Searching crystals of space group Pmmm for a wanted transverse speed of sound

The question: which of 12 crystals of space group Pmmm has a transverse speed of sound of 3.0 km/s, within 0.1 km/s? The transverse speed of sound is calculated with PET-OMat-S in UPET 0.3.1, one candidate at a time. We already know the mean atomic mass of every candidate. It is listed below:

| candidate | mean atomic mass (u) |
|---|---|
| MnFe3Ni2Pt2 | 91.3 |
| TaCoSi2 | 74.0 |
| Ta3Ge5 | 113.2 |
| AlCo2Ni | 50.9 |
| MnCo3 | 57.9 |
| Li5MoAsPN | 27.8 |
| TiIrSi2 | 74.1 |
| Pb4TeSe2S | 143.3 |
| Mn3Fe3Ge2 | 59.7 |
| TiAlCoNi | 48.1 |
| Ta2AlIr | 145.3 |
| NbAlCoNi | 59.4 |

Earlier results for crystals of space group Pmmm show a trend. Those with a higher mean atomic mass mostly have a lower transverse speed of sound. We use this to guide the choice. We calculate Ta3Ge5 first. Its transverse speed of sound is 2.4 km/s. The last result is too low. So the next candidate has a lower mean atomic mass: TiIrSi2, at 74.1 u. It gives 1.9 km/s. The rule of thumb does not hold for TiIrSi2. Its result moved away from the target. Clearly, the mean atomic mass is not the only factor. We are below the target. We pick a crystal with a lower mean atomic mass. That is Li5MoAsPN, with 27.8 u, and it gives 3.9 km/s. The linear estimate from the last two results is a mean atomic mass of about 48.6 u. Among the remaining candidates, TiAlCoNi is nearest, with 48.1 u. The result is 3.0 km/s. The target was 3.0 km/s. This crystal meets it, so the search stops here.